Among 11 crystals of space group I-4m2, we look for a minimum direct gap of 0.35 eV within 0.07 eV. Candidates are run one after another with r2SCAN in VASP 6.6.1. Known values of the volume per atom, taken from earlier calculations, are given for all candidates in the table.

```
candidate	volume per atom (Å³)
AlGa2As3	22.830
B7P2N5	7.389
AlB2Sb3	21.697
Ga3Sb2As	26.746
B3PN2	7.667
AlB2As3	16.550
AlB2P3	14.324
Zn2CdO3	13.255
AlB2N3	7.294
Be2Cd3TeS4	22.162
Al2BSb3	25.615
```

Among crystals of space group I-4m2, a larger volume per atom has mostly gone with a smaller minimum direct gap in earlier results, and the search uses this as a guide. Starting from AlB2Sb3, the calculated minimum direct gap is 0.43 eV. Too high. Moving to a larger volume per atom, we try Be2Cd3TeS4 (22.162 Å³) and get 1.24 eV. The result of Be2Cd3TeS4 moved away from the target, against the rule of thumb, so volume per atom is not all that counts. The search continues. With the result too high, we turn to Ga3Sb2As, which has a larger volume per atom (26.746 Å³). Result: 0.28 eV. With this result, the crystal that was looked for is found after three runs.